The task is to identify which of 9 crystals of space group Pm has a shear modulus of 34.31 GPa within 3.00 GPa. Candidates are calculated one after another with MACE-MPA-0, using MACE.

Earlier calculations provide the volume per atom of every candidate, as summarised in the table below.

| candidate | volume per atom (Å³) |
|---|---|
| Al4Te2SeS | 29.13 |
| Al3InO6 | 11.16 |
| Cd2SeSO8 | 13.58 |
| AlGaB4N6 | 7.57 |
| NiPd2RuSi4 | 13.85 |
| Ta4NbCr3C4 | 12.46 |
| Al2In2SbP3 | 25.40 |
| Sc3Zr2HfFeTe2 | 21.50 |
| Co2Pt2Si3Ge | 13.85 |

Earlier results for crystals of space group Pm show that those with a larger volume per atom mostly have a lower shear modulus. This was used to guide the choice of candidates.

1. For AlGaB4N6, the first candidate, the shear modulus is calculated to be 149.30 GPa.
2. This result is too high, so a crystal with a larger volume per atom is taken next: Al2In2SbP3, with a volume per atom of 25.40 Å³. It gives 27.80 GPa.
3. With the result below the target, NiPd2RuSi4 is selected next for its smaller volume per atom of 13.85 Å³. This yields 70.89 GPa.
4. Assuming a linear relation between the last two points, the target corresponds to a volume per atom of roughly 23.66 Å³. Among the candidates left, Sc3Zr2HfFeTe2 is closest at 21.50 Å³, and it yields 37.24 GPa.

This is within the tolerance of the target, 34.31 GPa, and this crystal is therefore identified as the one sought. The search ended after four runs.